Among 12 crystals of space group P3m1, we look for a maximum zone-centre phonon frequency without LO shift of 669 cm⁻¹, allowing a tolerance of 10 cm⁻¹. The maximum zone-centre phonon frequency without LO shift is computed with r2SCAN+rVV10 in VASP, one candidate at a time.

For all candidates, the mean atomic mass is known in advance, as given in the following table.

```
candidate  mean atomic mass (u)
BSb                          66
Al4Se3S                      47
In4TeSe2S                    97
W2TeSe3                     122
GaIn3Se3S                    85
ZrHf2Se5S                    97
SnSeS                        77
MgSnN2                       43
ZrHfSeS3                     74
Hf2TeSe2S                   112
HgGeS                       102
Ga3InSe3S                    74
```

Earlier results for crystals of space group P3m1 show a tendency for the maximum zone-centre phonon frequency without LO shift to be lower when the mean atomic mass is higher. This is used to guide the selection.

1. The first candidate is GaIn3Se3S, with a maximum zone-centre phonon frequency without LO shift of 281 cm⁻¹.
2. This is too low, so a crystal with a lower mean atomic mass comes next: MgSnN2, whose mean atomic mass is 43 u. It gives 670 cm⁻¹.

This crystal is therefore the one that was sought, and the search ends after two runs.